Task: find the biaxial strain in the (001) plane at which the density of Ni3Pt3Si2Ge (I-4m2) reaches 10.989 g/cm³, within 0.009 g/cm³. Calculations with PBE in CP2K. Runs are available only at -0.75, 0, +0.75 and +1.5 %.

The first calculation, at 0 %, gives 11.110 g/cm³. The result is too high, and stretching a crystal usually lowers its density. That points to +0.75 %, which was run next and gives 11.044 g/cm³. A line through the last two results gives about +1.38 %. Nearest setting is +1.5 %, result 10.991 g/cm³. That meets the tolerance. No further runs needed.